Which of 11 crystals of space group R-3c had an entropy at 298 K of 27.55 J/(K·mol of atoms), to within 1.00 J/(K·mol of atoms), was determined by calculating one candidate at a time with PET-OMAD-S in UPET. Earlier calculations had already given the mean nearest-neighbour distance of every candidate. These values were as follows.

```
candidate  mean nearest-neighbour distance (Å)
LuBO3                                   1.5559
AlCl3                                   2.3361
ScBO3                                   1.5293
Ga2Se3                                  2.5304
GaBO3                                   1.5035
LuBSe3                                  2.1140
InF3                                    2.0824
In2O3                                   2.1329
MgCO3                                   1.4522
CdCO3                                   1.4920
Al2O3                                   1.8626
```

Since earlier results for crystals of space group R-3c had mostly paired a larger mean nearest-neighbour distance with a higher entropy at 298 K, this relation was used to pick the next candidate. Calculation began with Al2O3, whose entropy at 298 K came out at 10.51 J/(K·mol of atoms). Since the value was below the target, the search moved to a larger mean nearest-neighbour distance with Ga2Se3, at 2.5304 Å, which gave 38.91 J/(K·mol of atoms). The linear estimate from the last two results pointed to a mean nearest-neighbour distance of about 2.2633 Å, and AlCl3, whose mean nearest-neighbour distance was 2.3361 Å, came closest of the remaining crystals. It gave 27.97 J/(K·mol of atoms). This crystal met the tolerance, and the search stopped after three runs.